At what pressure does the minimum direct gap of AlP (zinc blende) reach 3.229 eV, within 0.020 eV? This is determined by calculations with PBE in VASP. The runs are restricted to the settings 0, 1.5, 3 and 4.5 GPa. Intermediate values cannot be computed.

A first run is made at 0 GPa. It gives 3.093 eV. The first value, obtained at the extreme setting, falls short of the target. Only one side is left open, and the next run, with 1.5 GPa, gives 3.241 eV. With 3.241 eV at 1.5 GPa, the target of 3.229 eV is met after two runs. For exactly 3.229 eV, interpolation between the runs gives a setting of about 1.38 GPa.